Suppose we want the band gap of C (diamond) to be 8.64 eV, give or take 0.01 eV. What volume per atom is needed? Calculations with BHLYP, using VASP 6.6.1, will tell us. You cannot pick any setting you like, though. A run can be carried out at 5.331, 5.445, 5.558 and 5.672 Å³ only.

We begin at 5.672 Å³, which gives 8.58 eV.

As the first run was made at an end of the range and fell short, there is just one direction left to explore. Trying 5.445 Å³ gives 8.70 eV.

If we draw a straight line through the last two results, it meets the target at roughly 5.56 Å³. We therefore run at 5.558 Å³, the closest available setting, and get 8.64 eV.

The result is close enough to the target value of 8.64 eV, so no further runs are needed.